### Dependence of the mean nearest-neighbour distance of Ga2SbAs (P-4m2) on biaxial strain in the (001) plane

This search addresses the biaxial strain in the (001) plane at which Ga2SbAs (P-4m2) attains a mean nearest-neighbour distance of 2.5309 Å (tolerance 0.0020 Å), using GPAW at the PBEsol level. Runs could be performed at -2.4, -1.2, 0, +1.2 and +2.4 % only.

An initial run at +2.4 % yields 2.5536 Å. The value obtained so far was too high. Since stretching a crystal usually moves its atoms apart, the search was moved to +1.2 %, where 2.5417 Å was obtained.

A straight line through the last two runs reaches the target at about +0.1 %. The nearest available setting, 0 %, gives 2.5305 Å. With this value, the target of 2.5309 Å is reached within the tolerance after three runs, and the search was stopped.